Suppose we need a crystal with a mean nearest-neighbour distance of 2.3549 Å, within 0.0090 Å, and we have 12 crystals that contain cobalt to choose from. The mean nearest-neighbour distance is calculated with SevenNet-0 in SevenNet, one candidate at a time. We already know the mean atomic mass for all candidates, and it is listed below.

| candidate | structure | mean atomic mass (u) |
|---|---|---|
| Al2CoRu | Heusler | 53.49 |
| CrCo10W | Cm | 68.76 |
| Co5Pd | R32 | 66.85 |
| Co2SiGe | Pmc2_1 | 54.65 |
| TaAlCoIr | P4mm | 114.77 |
| CoNiSn2 | Pmma | 88.76 |
| CoPdSi2 | P2_1 | 55.38 |
| Co2IrSi6 | P-3m1 | 53.18 |
| Al2CoRu | P4/mmm | 53.49 |
| AlInCo2Cu2 | P3m1 | 64.46 |
| Co9Mo | P-6m2 | 62.63 |
| AlCo2O4 | Imma | 29.83 |

To choose among the candidates, we rely on earlier results for crystals that contain cobalt. In those, a higher mean atomic mass has mostly been accompanied by a larger mean nearest-neighbour distance.

Our first choice is Co2SiGe. Its mean nearest-neighbour distance turns out to be 2.3248 Å.

The result is too low. Following our rule, we turn to CoPdSi2, which has a higher mean atomic mass of 55.38 u, and obtain 2.3588 Å.

That is close enough to 2.3549 Å, which makes this crystal the one we wanted. We needed two runs to find it.